Task: among 10 crystals of three elements, find one whose effective hole mass is 3.09 mₑ, within 0.05 mₑ. The effective hole mass comes from PBE+D3(BJ) calculations in GPAW 26.7.0, done one at a time.

For each candidate, the minimum direct gap is already known from previous calculations. The table lists these values.

| candidate | structure | minimum direct gap (eV) |
|---|---|---|
| TiSn4S10 | P-3m1 | 0.6 |
| Bi4Te3S3 | Cm | 0.4 |
| Si3As2O9 | P6_3/m | 5.0 |
| ZnSiO3 | C2/m | 2.7 |
| BiSbI6 | P312 | 1.9 |
| Bi2IBr | Cm | 0.4 |
| Hf5SeS9 | P3m1 | 1.3 |
| BiSbI6 | R3 | 2.1 |
| W2TeSe3 | Pmc2_1 | 1.0 |
| TiPBr | P3m1 | 1.2 |

Earlier results for crystals of three elements show that those with a larger minimum direct gap mostly have a larger effective hole mass. This guides the choice of the next candidate.

Bi4Te3S3 is calculated first. The result is 0.31 mₑ.

Too low. The search moves to a larger minimum direct gap and takes Si3As2O9 (5.0 eV). Its result is 3.11 mₑ.

The result meets the target value 3.09 mₑ. This crystal is the one sought, found after two runs.